The energy above the undeformed crystal of HfN (rock salt) should come to 39 meV/atom, within 2 meV/atom. The question is which biaxial strain in the plane normal to [001] achieves this, and r2SCAN calculations in the unnamed code settle it. Runs were possible at a fixed set of values, namely +0.5, +1, +1.5, +2, +2.5 and +3 %.

We start at +2.5 %. The result is 28 meV/atom. So far the value is too low. Physics tells us that the energy rises as the crystal is deformed further. That points the search toward +3 %. The run there gives 39 meV/atom. This meets the target closely enough, and the search ends.